**Determination of the share of Se replaced by S at which ZnCd2TeSe2 (Cm) attains a given mean nearest-neighbour distance**

At what share of Se replaced by S does the mean nearest-neighbour distance of ZnCd2TeSe2 (Cm) come to 2.5376 Å? A result within 0.0100 Å is accepted, and each run is made with PBEsol in the unnamed plane-wave code. Only a limited set of settings is available for the calculations, namely 0, 37.5, 62.5, 87.5 and 100 %.

First, the calculation is carried out at 100 %. The result is 2.4795 Å.

The value from the first run, made at a limiting setting, is too low. The search is thus confined to one side, and 62.5 % is tried next, giving 2.4969 Å.

Since the last step did not go far enough, 0 % is tried next, in the same direction. The result is 2.5731 Å.

The linear estimate from the last two runs is about 29 %. Since 37.5 % is the nearest available setting, it is chosen, and it gives 2.5157 Å.

Between 0 % and 37.5 %, which are neighbours among the available settings, the result passes through 2.5376 Å. Neither value is within the tolerance, however. The setting 37.5 % comes closest, giving 2.5157 Å. If a straight line is drawn between the two results, the target is met at about 23 %.